Exercise: which of 11 crystals of space group P4_2/mnm that contain oxygen has an elastic constant C33 of 365.4 GPa, within 20.0 GPa? The elastic constant C33 is calculated one candidate at a time with MACE-MPA-0 in MACE.

Earlier calculations give the following values of formation energy for the candidates.

\begin{tabular}{lr}
\hline
candidate & formation energy (eV/atom) \\
\hline
NbO2 & -2.591 \\
TiO2 & -3.180 \\
GeO2 & -1.784 \\
CaBi2O6 & -1.488 \\
CdBi2O6 & -1.033 \\
K3PtO2 & -1.089 \\
MgP2O6 & -2.069 \\
Cs3PtO2 & -1.039 \\
ZrO2 & -3.482 \\
HfO2 & -3.713 \\
MgAs2O6 & -1.654 \\
\hline
\end{tabular}

In earlier results for crystals of space group P4_2/mnm that contain oxygen, crystals with a higher formation energy mostly have a lower elastic constant C33. This rule, which applies to crystals of space group P4_2/mnm that contain oxygen, directs the search.

Start with GeO2. The result is 474.8 GPa. The value exceeds the target, so the choice moves to a higher formation energy. K3PtO2 (-1.089 eV/atom) gives 34.3 GPa. From the last two results, a linear estimate gives a formation energy of roughly -1.611 eV/atom. Among the candidates left, MgAs2O6 is nearest with -1.654 eV/atom. The result is 401.9 GPa. Linear estimate from the last two points: a formation energy of about -1.598 eV/atom. The closest remaining candidate is CaBi2O6, at -1.488 eV/atom, which gives 191.5 GPa. The search for a crystal with 365.4 GPa ends without a match. The rule and the results so far place the required formation energy between -1.654 eV/atom and -1.488 eV/atom. No untried candidate has formation energy in this range. The closest of the computed values was that of MgAs2O6, namely 401.9 GPa.